### A hunt through cadmium-doped crystals for a given substitution energy

The task: find, among 8 cadmium-doped crystals, a crystal whose substitution energy comes within 0.1 eV of 2.8 eV. The unnamed code computes one candidate after the other with PBE. The following table collects the distance to the site's neighbours of each candidate, as known from earlier calculations.

```
candidate  crystal structure                                                              defect  mean distance to neighbours (Å)
Mg5Al3                  Amm2                                          Cd-doped, cell of 64 atoms                            3.094
Cr4AlCuS8              F-43m                                          Cd-doped, cell of 28 atoms                            2.620
YSc3Al2N6                 C2                                          Cd-doped, cell of 36 atoms                            2.384
In3SbAs2                  Pm                                          Cd-doped, cell of 24 atoms                            2.708
AlGaFeCo                P4mm                                          Cd-doped, cell of 32 atoms                            2.578
AlIr                    P3m1  Cd-doped, −3% biaxial strain in the (0001) plane, cell of 32 atoms                            2.748
TiAl6Pt2              I4/mmm                                          Cd-doped, cell of 36 atoms                            2.705
Ga2MoO6             P4_2/mnm                                          Cd-doped, cell of 36 atoms                            2.242
```

Among cadmium-doped crystals, a larger distance to the site's neighbours mostly goes with a lower substitution energy, according to earlier results. The search uses this to pick its next candidate. The first candidate is Cd-doped Mg5Al3, and its substitution energy comes out at −0.2 eV. To raise the value, we try Cd-doped AlGaFeCo, with a distance to the site's neighbours of 2.578 Å, which is smaller. It returns 2.0 eV. A straight line through the last two results puts the target at a distance to the site's neighbours of about 2.390 Å. Of the remaining candidates, Cd-doped YSc3Al2N6 comes nearest with 2.384 Å, and it gives 4.1 eV. For a crystal that meets the target of 2.8 eV, the results and the search rule call for a distance to the site's neighbours from 2.384 Å to 2.578 Å. That is where the search stops, because no untried candidate falls in the range. The closest value so far, 2.0 eV, belongs to Cd-doped AlGaFeCo.